A band gap of 1.851 eV, within 0.100 eV, is the target for a search among 12 films that contain aluminium. Each candidate is calculated in turn with PBE in CP2K 2026.2. For each candidate, the mean nearest-neighbour distance has been obtained in earlier calculations. The values are as follows.

| candidate | crystal structure | film | mean nearest-neighbour distance (Å) |
|---|---|---|---|
| Al2CO(11-20) | R3m | 6.5 Å | 1.8702 |
| Al2GaBiO6(0001) | – | 9 Å, Bi at the surface | 1.9145 |
| Al2GaAs2P(11-20) | P3m1 | 4.0 Å | 2.3709 |
| MgSc6Al3Cd2(110) | – | 7 Å, Cd at the surface | 2.9585 |
| Al5B2N7(110) | – | 11 Å, B at the surface | 1.7456 |
| AlIn2N3(110) | – | 11 Å, Al at the surface | 2.0221 |
| AlP(110) | zinc blende | 7.8 Å | 2.3476 |
| Al2In3P5(110) | – | 10 Å, Al at the surface | 2.5780 |
| AlB2(11-20) | P6/mmm | 7.5 Å | 1.9126 |
| AlBN2(11-20) | P3m1 | 7.1 Å | 1.5975 |
| Al2Ni(001) | Immm | 12.0 Å | 2.5621 |
| AlB2P3(10-10) | – | 8 Å, Al at the surface | 2.0241 |

Among films that contain aluminium, a larger mean nearest-neighbour distance has mostly gone with a smaller band gap in earlier results. The choice of candidate is guided by this.

The first candidate is AlIn2N3(110), with a calculated band gap of 0.308 eV.

As the last value lies below the target, AlBN2(11-20), with a smaller mean nearest-neighbour distance of 1.5975 Å, follows. It yields 2.535 eV.

A straight-line estimate through the last two results gives a mean nearest-neighbour distance of about 1.7279 Å. The nearest remaining candidate, Al5B2N7(110) at 1.7456 Å, yields 1.277 eV.

From the results so far and the rule guiding the search, a mean nearest-neighbour distance between 1.5975 Å and 1.7456 Å is indicated for the wanted crystal. No untried candidate falls in this range, and the search is ended after three runs. The closest result was obtained for Al5B2N7(110), with 1.277 eV.